The question is which biaxial strain in the (001) plane gives GeSnSeS (Pm) a minimum direct gap of 1.46 eV, within 0.01 eV. It was answered by calculations with HSE06@PBE in GPAW 26.7.0. Be aware that the structures were not relaxed with the same method. The relaxation was done earlier with r2SCAN+rVV10. Calculations are available only at the following settings: -1.5, 0, +1.5 and +3 %.

A first calculation at 0 % yields 1.39 eV.
The result lies below the target. To learn which way to move, a second run was made at +3 %, and it gives 1.49 eV.
From the last two runs, a linear estimate places the target at about +2.1 %. At +1.5 %, the closest available setting, the result is 1.46 eV.
That meets the target within the tolerance, which ends the search after three runs.